Using the unnamed code with r2SCAN+rVV10, we calculate the minimum optical phonon frequency of 10 crystals of three elements one at a time until one comes within 5.00 cm⁻¹ of 34.31 cm⁻¹.

For reference, the following table lists the volume per atom of each candidate, taken from earlier calculations.

```
candidate  structure  volume per atom (Å³)
Cd2AsBr         P3m1                 30.63
W3Te5Se           Cm                 25.14
W3Te5O            Cm                 24.27
WMo3O12           Pm                 12.32
Sc4GeTe7       P-3m1                 29.45
NbAlO4          Pbcn                  9.98
CdPbI4          R-3m                 38.86
GaAlN2          P3m1                 10.84
Be3HgO4        I-42m                  8.91
W3Te5S            Cm                 24.82
```

The choice is guided by earlier results for crystals of three elements: those whose volume per atom is larger mostly have a minimum optical phonon frequency that is lower.

1. The search opens with W3Te5O, and its minimum optical phonon frequency is 57.44 cm⁻¹.
2. Too high, so a larger volume per atom is called for. The next choice is Sc4GeTe7, at 29.45 Å³, and it yields 15.85 cm⁻¹.
3. The last two results, joined by a straight line, suggest a volume per atom of about 27.15 Å³. The closest remaining match is W3Te5Se, with 25.14 Å³, giving 34.46 cm⁻¹.

So this crystal is the one sought, found in three runs.